### Finding a wanted electron affinity among films that contain aluminium

The task is to identify, from 11 films that contain aluminium, a crystal whose electron affinity equals 2.1 eV within 0.1 eV. I proceed candidate by candidate, calculating the electron affinity with r2SCAN+D4 in the unnamed plane-wave code. From earlier calculations, the band gap of each candidate is already known. I list these values in the following table.

| candidate | crystal structure | film | band gap (eV) |
|---|---|---|---|
| AlGaAsP(010) | Cm | 5.9 Å | 0.680 |
| Sr3Al2O6(101) | I4/mmm | 7.4 Å | 2.966 |
| AlGaIn2P4(010) | Cm | 10.1 Å | 1.378 |
| Li3Al2GaO6(010) | C2/m | 12.8 Å | 4.159 |
| GaAlAs2(11-20) | P3m1 | 4.0 Å | 2.211 |
| Al2BN3(100) | Cmc2_1 | 4.5 Å | 2.232 |
| Al2Ga2SiO8(001) | C2/m | 7.5 Å | 2.252 |
| GaAlP2(11-20) | P3m1 | 11.7 Å | 1.852 |
| AlP(10-10) | wurtzite | 13.4 Å | 2.080 |
| LaAlO3(11-20) | R-3c | 8.0 Å | 4.323 |
| AlN(11-20) | wurtzite | 6.3 Å | 3.393 |

To choose among the candidates, I rely on a trend seen in earlier results for films that contain aluminium: where the band gap is larger, the electron affinity is mostly smaller.

A first calculation, for Al2BN3(100), gives 2.4 eV. This is too high, so I turned to a crystal with a larger band gap: Al2Ga2SiO8(001), whose band gap is 2.252 eV. It gives 4.6 eV. Against the tendency I had assumed, Al2Ga2SiO8(001) moves the value away from the target. This shows that the band gap does not determine everything. The search continues. Since the value exceeds the target, the next candidate should have a larger band gap. I chose LaAlO3(11-20) (4.323 eV) and obtained 2.1 eV. That matches the target of 2.1 eV, and the search among the crystals is complete.